A search among crystals that contain tin for a wanted Young's modulus

The task is to find, among 17 crystals that contain tin, one whose Young's modulus equals 47.95 GPa within 6.00 GPa. Calculations with MACE-MPA-0 in MACE 0.3.16 are done one candidate at a time.

Each candidate's volume per atom is available from earlier calculations. These values appear in the table that follows.

\begin{tabular}{lr}
\hline
candidate & volume per atom (Å³) \\
\hline
Ba2ZrSnS6 (P4/mmm) & 25.85 \\
HfSiGe2Sn4O16 (Fmmm) & 11.27 \\
AuSn2 (fluorite) & 26.24 \\
Si4GeSn2CO16 (C2) & 14.96 \\
ZnSnSb2 (I-42d) & 32.19 \\
Mg4ZrSnO8 (F-43m) & 11.76 \\
InSnPS6 (R3) & 21.27 \\
NaScSn2O6 (C2/m) & 14.74 \\
WSnS4 (Imma) & 22.19 \\
SiGe5Sn2Pb2 (C2) & 28.44 \\
La2SnPbO6 (R-3) & 16.70 \\
Y2SnPbO6 (R-3) & 15.97 \\
AgPdSn8 (C222) & 25.51 \\
Ag2AuSn (Amm2) & 19.55 \\
Mg4SnO5 (R-3m) & 10.91 \\
LaSn2Pb (P4/mmm) & 28.69 \\
Mg2Zn2Ge3SnO12 (R3) & 10.61 \\
\hline
\end{tabular}

Earlier results suggest a rule that holds for crystals that contain tin. Where the volume per atom is larger, the Young's modulus is mostly lower. We follow this rule in choosing candidates. We begin with Ba2ZrSnS6. The result is 71.60 GPa. The value is too high. A larger volume per atom is called for, so LaSn2Pb comes next (28.69 Å³). The result is 58.47 GPa. Drawing a straight line through the last two points, we expect the target at a volume per atom of roughly 30.97 Å³. We take ZnSnSb2 (32.19 Å³), the nearest remaining. The result is 43.08 GPa. The search is complete after three runs. This is the crystal sought.